**Finding the biaxial strain in the (10-10) plane that gives ZnHgTeSe (R3m) the density I want**

The aim is to locate the biaxial strain in the (10-10) plane for which the density of ZnHgTeSe (R3m) comes to 6.990 g/cm³ within 0.010 g/cm³, using PET-MAD-S 1.6 in UPET. The calculations can only be done at -3, -2, -1 and 0 %, not at values in between.

The search begins at 0 %, which gives 6.767 g/cm³. The value so far is too low, and since stretching a crystal usually lowers its density, the next setting to try is −2 %, which gives 6.913 g/cm³.

From a straight line through the last two runs, the target should be met at around −3.1 %. The closest setting is −3 %, and it gives 6.994 g/cm³. The result is within the tolerance, which ends the search after three runs.